We're looking among 11 crystals of space group P4/mmm for one with a density of 5.223 g/cm³, give or take 0.200 g/cm³. Each candidate is calculated with PBE in VASP, one after the other.

Here's the mean atomic mass of each candidate, known before we start.

<table>
<tr><th>candidate</th><th>mean atomic mass (u)</th></tr>
<tr><td>Mg2C3</td><td>16.93</td></tr>
<tr><td>Si2C3</td><td>18.44</td></tr>
<tr><td>Be4Se</td><td>23.00</td></tr>
<tr><td>AgPbCl4</td><td>76.14</td></tr>
<tr><td>Mn2PdCl</td><td>62.94</td></tr>
<tr><td>Ru4Sn</td><td>104.60</td></tr>
<tr><td>CrMo3Si8</td><td>47.04</td></tr>
<tr><td>Sn3TeO2</td><td>85.95</td></tr>
<tr><td>Ta3As5</td><td>114.68</td></tr>
<tr><td>SrCdCl4</td><td>56.97</td></tr>
<tr><td>BeS4</td><td>27.45</td></tr>
</table>

We can lean on what is known for crystals of space group P4/mmm. There, those with a higher mean atomic mass have mostly shown a higher density, and this guides the choice.

We start with Mg2C3, and its density comes out at 1.742 g/cm³. The result is below the target, so we pick a crystal with a higher mean atomic mass, namely AgPbCl4 at 76.14 u, and get 4.811 g/cm³. A linear estimate from the last two results points to a mean atomic mass of roughly 84.09 u. So we take Sn3TeO2, whose mean atomic mass is 85.95 u, and get 6.535 g/cm³. So where does that leave us? Going by the results so far and the rule we used to steer the search, the crystal we want should have a mean atomic mass somewhere between 76.14 u and 85.95 u. None of the candidates we haven't tried yet falls in that window. The closest we got was AgPbCl4, at 4.811 g/cm³, so after three runs this is where the search ends without a match.